For SiS2 (I-42d), I searched for the biaxial strain in the (001) plane that sets its band gap to 3.321 eV, within 0.005 eV, using PBE in VASP. I could only run the calculations at -0.8, 0, +0.8 and +1.6 %, so the answer has to come from those settings.

I started at +1.6 % and got 3.348 eV.
At the edge of the available range, the first setting gives a value above the target. The search is thus restricted to one side. Setting +0.8 % is tried next and yields 3.320 eV.
Since this is within the tolerance, there was no need for another run.
An interpolation between the runs suggests that exactly 3.321 eV is reached near +0.829 %.